### Selecting from crystals of space group C2/m that contain oxygen by volume per atom

We search 10 crystals of space group C2/m that contain oxygen for one with a volume per atom of 17.93 Å³ to within 0.30 Å³, running PBE+U calculations in VASP 6.6.1 one candidate at a time.

For every candidate, the mean atomic mass is already known and listed here.

| candidate | mean atomic mass (u) |
|---|---|
| RbLaMnO3 | 54.55 |
| Li2Fe2TeO6 | 31.74 |
| EuAlBrO2 | 58.17 |
| Li2MnOF3 | 20.26 |
| VFe5O8 | 32.73 |
| KMn2Mo2O10 | 33.39 |
| Li2CrPdO4 | 29.54 |
| Ba2Al2FeO6 | 43.68 |
| VMnCr2O8 | 28.16 |
| CrOsO4 | 51.04 |

For crystals of space group C2/m that contain oxygen, earlier results suggest a simple guide: a higher mean atomic mass usually comes with a larger volume per atom.

1. Our first calculation is for CrOsO4, and it gives a volume per atom of 10.70 Å³.
2. Too low. We move to EuAlBrO2, whose mean atomic mass is higher at 58.17 u, and get 18.82 Å³.
3. Linear estimate from the last two results: a mean atomic mass of about 57.39 u. The nearest remaining candidate is RbLaMnO3, with 54.55 u, and it gives 17.79 Å³.

That meets the target of 17.93 Å³, and this crystal is the one we were after.